**Finding a crystal with a chosen ionisation energy among films that contain oxygen**

Among 11 films that contain oxygen, one with an ionisation energy of 6.37 eV (tolerance 0.20 eV) is sought. Each candidate is calculated separately, LDA in SIESTA 5.4.2. The candidates and their band gaps, as found in earlier calculations, are as follows.

```
candidate,crystal structure,film,band gap (eV)
HfSiO4(110),I4_1/amd,9.3 Å,4.5
SnO2(100),rutile,4.8 Å,1.5
MgZn3O4(11-20),P3m1,4.8 Å,2.1
SnSiO4(010),Cmmm,12.9 Å,1.4
K2PdO2(010),Immm,7.9 Å,0.3
SrW2O6(010),C2/m,4.4 Å,2.6
NbInO4(001),P2/c,5.1 Å,2.4
TiO2(100),rutile,4.6 Å,3.3
RbLiO(11-20),P6_3/mmc,5.1 Å,1.3
TaVO5(010),P2_1/m,9.3 Å,1.0
HfSO(001),P2_13,11.3 Å,1.9
```

For films that contain oxygen, earlier results link band gap and ionisation energy: where the band gap is larger, the ionisation energy is mostly higher as well. This sets the order of the search.

The first candidate is SnO2(100). Its ionisation energy comes out as 8.10 eV. Too high. TaVO5(010), whose band gap is 1.0 eV, is smaller in band gap and gives 6.46 eV. This crystal meets the target within the tolerance. The search stops here.